This report tracks a search: we vary the biaxial strain in the (001) plane for LaAsTe (Pnma) until its volume per atom reaches 29.327 Å³ within 0.070 Å³, calculating with r2SCAN in VASP 6.6.1. At present the workflow accepts just the settings 0, +1.2, +2.4 and +3.6 %.

We begin with a run at 0 %, which gives 28.875 Å³.

The result so far is too low. Since stretching a crystal usually gives it more volume, the search moves to +1.2 %, which gives 29.320 Å³.

This is within the tolerance, so the search ends.